MgCd2SnO4 (P4mm): finding the pressure that gives the wanted minimum direct gap

We calculate the minimum direct gap of MgCd2SnO4 (P4mm) with HSE03 in the unnamed plane-wave code at several values of the pressure, and stop when it reaches 1.81 eV within 0.02 eV. Before these calculations, PBE relaxes all crystal structures. We restrict the search to 0, 2.5, 5, 7.5 and 10 GPa, since the setup allows runs at these settings only.

The first run, at 0 GPa, gives 1.49 eV. At the outermost setting the first run gives a value that is too low. The remaining candidates all lie on one side, and the next run, with 2.5 GPa, gives 1.61 eV. A straight line through the last two runs reaches the target at about 6.7 GPa. The nearest available setting is 7.5 GPa, and it gives 1.82 eV. This lies within the tolerance, and the search closes after three runs.